We want the biaxial strain in the (0001) plane at which Pb3SeS2 (P-3m1) has a volume per atom of 25.80 Å³, give or take 0.04 Å³, and find it with LDA in VASP. The set of possible runs is fixed: -1.6, -0.8, 0, +0.8 and +1.6 %.

The search begins with a run at 0 %, giving 25.89 Å³. So far the result is too high, and we know that stretching a crystal usually gives it more volume. That points to -1.6 % as the next setting. It gives 25.51 Å³. The target lies between the results at -1.6 % and 0 %, so the next run is at -0.8 %, in between. It gives 25.70 Å³. Between the neighbouring settings -0.8 % and 0 % the result crosses 25.80 Å³, but neither run is within the tolerance, so no available setting will do. The closest result is 25.89 Å³, from 0 %. A linear estimate places the target at about -0.38 %.